Which of the 16 crystals that contain phosphorus has a minimum direct gap of 1.62 eV, give or take 0.05 eV? I checked one candidate at a time with LDA calculations in ABINIT 10.8.3. These calculations start from structures that had already been relaxed with r2SCAN.

For guidance I had the mean atomic mass of all candidates already, as in this table.

```
candidate	structure	mean atomic mass (u)
MgSiAsP	I2_12_12_1	39.57
GaP	zinc blende	50.35
K4HgP2	R-3m	59.85
CdSiAsP	I2_12_12_1	61.60
B4PN3	Pm	14.53
Al3GaInP5	R3m	42.04
AlGa3As3P	Cm	61.49
Ca2AuP	Heusler	77.03
NaPF6	Fm-3m	20.99
Sr2AuP	Heusler	100.80
CaSiAsP	I2_12_12_1	43.51
InBAsP	Pmn2_1	57.88
Ba2TlPCl2	P-6m2	96.82
Al4AsP3	Amm2	34.47
Al2AsP	P-4m2	39.96
B3SbAsP	Cm	43.35
```

To choose, I relied on what earlier results show for crystals that contain phosphorus: where the mean atomic mass is higher, the minimum direct gap is mostly smaller.

Starting with NaPF6, I got a minimum direct gap of 7.23 eV. With the result too high, Sr2AuP came next because of its higher mean atomic mass (100.80 u). It gave 0.84 eV. Going by a straight line through the last two results, a mean atomic mass of about 91.06 u should hit the target. That made Ba2TlPCl2, with 96.82 u, the next choice, and it gave 0.52 eV. For Ba2TlPCl2 the result went the opposite way from what the mean atomic mass suggested, so the mean atomic mass is not the only factor. Since the result was too low, I moved to a crystal with a lower mean atomic mass, CdSiAsP (61.60 u), and got 1.02 eV. Since the result was too low, I moved to a crystal with a lower mean atomic mass, GaP (50.35 u), and got 1.61 eV. The target is met by GaP, with 1.61 eV, and the search needed five runs.